**Pressure and the lattice parameter c of AlFeBi2O6 (P4/mmm)**

The aim is to find the pressure at which the lattice parameter c of AlFeBi2O6 (P4/mmm) reaches 7.59 Å, within 0.01 Å. Calculations with PET-OMat-S in UPET are used to answer this. Runs can be carried out at 0, 3, 6 and 12 GPa, and at no other settings.

The search begins at 0 GPa, where the result is 7.66 Å. As the result is too high and pressure usually shortens the lattice parameters, the search moves to 3 GPa. That run gives 7.62 Å. According to a linear estimate from the last two runs, the target lies at about 5.3 GPa. A run at the nearest available setting, 6 GPa, gives 7.59 Å. In total three runs were needed, as this result falls within the tolerance.

The following table collects every run described in this article, arranged in the sequence in which it was performed.

```
pressure (GPa),c (Å)
0,7.66
3,7.62
6,7.59
```